At which strain along [0001] under uniaxial stress does the volume per atom of TiTa3NbC5 (R3m) reach 10.932 Å³, within 0.007 Å³? PET-OMat-S calculations in UPET 0.3.1 answer this. Calculations are limited to the settings -3, -2, -1 and 0 %.

Starting point: 0 %, giving 11.085 Å³.

So far the result is too high, and stretching a crystal usually gives it more volume. The search therefore moves to −1 % and obtains 11.036 Å³.

The linear estimate from the last two runs is about −3.1 %, so the next run is at −3 %, the closest available setting: 10.936 Å³.

The result is close enough to 10.932 Å³, and the search ends here.